The task is to find, among 12 crystals that contain potassium, a crystal with a volume per atom of 36.17 Å³, within 2.00 Å³. Candidates are calculated one after another with r2SCAN in VASP. Each candidate's mean atomic mass is available beforehand and is shown in the table.

```
candidate          mean atomic mass (u)
KIr (P6/mmm)                     115.66
KBr3 (Cu3Au type)                 69.70
KSr (P4/nmm)                      63.36
KF (zinc blende)                  29.05
KSc (P2_13)                       42.03
KSr2H6 (Fm-3m)                    24.49
KF (NiAs type)                    29.05
KBr (NiAs type)                   59.50
K2ICl (R-3m)                      60.14
K2BrF (R-3m)                      44.27
KI (zinc blende)                  83.00
K2Cd (I4/mmm)                     63.54
```

The choice is guided by earlier results for crystals that contain potassium, which show that those with a higher mean atomic mass mostly have a larger volume per atom. The first candidate is KSr2H6, and its volume per atom comes out as 14.87 Å³. This is too low, so a crystal with a higher mean atomic mass is chosen next: K2ICl, with a mean atomic mass of 60.14 u. It gives 37.37 Å³. Since this is within the tolerance, this crystal is the one that was looked for.